## Finding the biaxial strain in the (0001) plane that gives LaYAl2O6 (R32) a target density

The aim of this search is to find the biaxial strain in the (0001) plane at which the density of LaYAl2O6 (R32) reaches 6.14 g/cm³, within 0.01 g/cm³. Each run is a PBEsol calculation in VASP 6.6.1. Calculations are possible at -2.4, -1.6, -0.8 and 0 %. Settings in between these values are not covered.

The first run, at 0 %, gives 6.00 g/cm³.

The next setting follows from the fact that stretching a crystal usually lowers its density. Since the value so far is too low, the run is made at −0.8 %, and the result is 6.07 g/cm³.

The last two results define a straight line that reaches the target at about −1.60 %. Since the closest setting available is −1.6 %, the next run uses it and gives 6.14 g/cm³.

The search is complete after three runs, because this value is within the tolerance.

Each run mentioned above is summarised in the table that follows, in the order it was made.

| strain (%) | density (g/cm³) |
|---|---|
| 0 | 6.00 |
| −0.8 | 6.07 |
| −1.6 | 6.14 |